At what strain along [11-20] under uniaxial stress does the uniaxial stress of CdS (wurtzite) come to -0.906 GPa within 0.090 GPa? I determined this with PBE+D3(BJ) calculations in Quantum ESPRESSO. The available runs cover -2, -1, +1 and +2 % and nothing in between.

Starting at +1 %, I obtain 0.435 GPa. At this point the value was too high, and it is known that more stretching needs more tensile stress. Following that, I tried -1 %, which gave -0.390 GPa. From a straight line through the last two runs I expect the target near -2.3 %, so I go to -2 %, the closest available. The result is -0.917 GPa. This result meets the target within the tolerance, and three runs were enough.